The question is which strain along [110] under uniaxial stress brings the mean nearest-neighbour distance of ZnNiCu2 (P4/mmm) to 2.5520 Å, within 0.0001 Å. Runs with PBE in VASP are used to find it. Each calculation must use one of the settings -0.8, 0, +0.8 and +1.6 %. Settings outside this list are not available.

Starting at 0 %, the calculation returns 2.5506 Å.

The value obtained so far was too low. It is known that stretching a crystal usually moves its atoms apart. The next run therefore used +0.8 %, on the side this points to. It gave 2.5520 Å. The result meets the target of 2.5520 Å within the tolerance. No further run is needed, and the search ends after two runs.